**Search among crystals that contain titanium for a given formation energy**

Target: formation energy of -0.7089 eV/atom, within 0.1000 eV/atom, among 15 crystals that contain titanium. Method r2SCAN+rVV10, program unnamed, one candidate per run.

From earlier calculations, the volume per atom is available for every candidate. These values are tabulated below.

| candidate | volume per atom (Å³) |
|---|---|
| Ti5Nb (P-62m) | 17.36 |
| CaTi2PbSO5 (Amm2) | 14.57 |
| TiSnO3 (cubic perovskite) | 11.91 |
| TiNiSi4 (R-3m) | 14.53 |
| TiSi3Sn2O12 (P2) | 14.34 |
| TiPdSi (P-62m) | 14.64 |
| TiNi4Ge3 (Im-3m) | 12.38 |
| HfTiZn2O6 (R3) | 10.77 |
| ZrTi2Pb3O9 (Cmmm) | 12.86 |
| Ti2SiSnO8 (Cmm2) | 10.06 |
| CaTi2PbO6 (P4mm) | 12.01 |
| Ti3Cu7Mo3 (R3m) | 13.30 |
| Sr2Ti2Bi2OF2 (I4/mmm) | 20.00 |
| Ca2TiSnO6 (Fm-3m) | 12.11 |
| TiNiGe (half-Heusler) | 14.66 |

Previous results show that, for crystals that contain titanium, the volumes per atom and formation energies mostly rise together: a larger volume per atom goes with a higher formation energy. The choice was made accordingly.

Starting with Ca2TiSnO6, a formation energy of -2.9221 eV/atom is obtained. Too low. Next is TiNiGe, whose volume per atom is larger (14.66 Å³). Result: -0.7635 eV/atom. The crystal sought is therefore this one. No further candidates were examined.